# Selecting among crystals that contain lithium by bulk modulus

We seek, among 14 crystals that contain lithium, a crystal whose bulk modulus equals 108.59 GPa to within 4.00 GPa, calculating the bulk modulus of each candidate in turn with UPET using PET-OMat-S. The mean nearest-neighbour distance of each candidate is known from earlier calculations and is listed in the following table.

| candidate | structure | mean nearest-neighbour distance (Å) |
|---|---|---|
| Li2AgN | P4/mmm | 1.991 |
| LiAuIr | Imma | 2.690 |
| Li2IBr | P4/mmm | 2.878 |
| Li2GeN2 | I4/mmm | 1.856 |
| LiYTe2 | R3m | 2.869 |
| Li2FeO4 | Cmcm | 1.765 |
| Li2IrWO6 | R-3 | 1.959 |
| Li2S | P6_3/mmc | 2.299 |
| Li6MnCoN4 | I222 | 1.994 |
| Li3Ag | Fm-3m | 2.793 |
| Li4Ag2BiSb | P-4m2 | 2.899 |
| LiBeBi | P4/nmm | 2.708 |
| Li6VPO8 | Pm | 1.768 |
| Li2Ag2Sn2Sb3As | Fmm2 | 2.716 |

The choice of candidates was guided by earlier results for crystals that contain lithium, in which a larger mean nearest-neighbour distance is mostly accompanied by a lower bulk modulus.

Calculated first, Li2IrWO6 has a bulk modulus of 153.42 GPa. As the result exceeds the target, the search turns to a crystal with a larger mean nearest-neighbour distance, namely LiAuIr (2.690 Å), and obtains 110.28 GPa. The crystal thus satisfies the requirement, and the search concluded after two runs.